Minimum optical phonon frequency of crystals with the Heusler structure that contain ruthenium: search for a set value

Task: among 9 crystals with the Heusler structure that contain ruthenium, find one with a minimum optical phonon frequency of 107 cm⁻¹ (tolerance 5 cm⁻¹). Method: r2SCAN, in the unnamed plane-wave code, one candidate per run.

Earlier calculations give the following values of mean nearest-neighbour distance for the candidates.

```
candidate  mean nearest-neighbour distance (Å)
PaInRu2                                   2.88
MnAlRu2                                   2.58
LiSc2Ru                                   2.82
RuWGe2                                    2.66
AlGaRu2                                   2.59
AlRu2Mo                                   2.63
AlRu2W                                    2.64
MnRu2Ge                                   2.58
Al2CoRu                                   2.52
```

Earlier results for crystals with the Heusler structure that contain ruthenium show that those with a larger mean nearest-neighbour distance mostly have a lower minimum optical phonon frequency. This guides the choice among the candidates.

First candidate: MnRu2Ge, with a minimum optical phonon frequency of 193 cm⁻¹. Too high, so a crystal with a larger mean nearest-neighbour distance is next: LiSc2Ru, with mean nearest-neighbour distance 2.82 Å. It gives 155 cm⁻¹. Above the target, so the choice moves to a larger mean nearest-neighbour distance. PaInRu2 (2.88 Å) gives 109 cm⁻¹. This crystal is the one sought, and the search ends.